Using SIESTA and PW91, the electron affinity of 11 films that contain oxygen is calculated one candidate at a time until a value of 6.39 eV within 0.20 eV is found. Before these calculations, the structures were relaxed with PBE. Values of band gap from earlier calculations are available for all candidates. They are given below.

| candidate | crystal structure | film | band gap (eV) |
|---|---|---|---|
| HfGeO4(100) | Cmmm | 9.9 Å | 0.42 |
| ZnWO4(001) | P2/c | 5.0 Å | 3.81 |
| Lu2Si2O7(110) | C2/m | 15.9 Å | 4.19 |
| Ta2O5(010) | Pmmn | 6.6 Å | 1.77 |
| ZnBeO2(11-20) | P3m1 | 7.4 Å | 2.62 |
| LiO(11-20) | P6_3/mmc | 7.9 Å | 1.77 |
| GeSnO4(010) | Cmmm | 10.0 Å | 0.75 |
| Li2TaSbO6(11-20) | R-3 | 5.2 Å | 2.45 |
| HfVO4(010) | Pc | 9.9 Å | 0.16 |
| Mg5ZnO6(100) | C2/m | 4.5 Å | 0.56 |
| CsClO3(100) | Pmn2_1 | 6.6 Å | 5.59 |

The choice is guided by earlier results for films that contain oxygen, in which a larger band gap mostly came with a smaller electron affinity.

The search starts with HfGeO4(100), which gives 7.20 eV. A larger band gap is sought because the last value is too high. The candidate Ta2O5(010) (1.77 eV) is taken and gives 3.62 eV. A straight-line estimate through the last two results gives a band gap of about 0.73 eV. The nearest remaining candidate, GeSnO4(010) at 0.75 eV, yields 6.37 eV. This result is close enough to 6.39 eV, and the crystal is taken as the one sought. In total, three runs were made.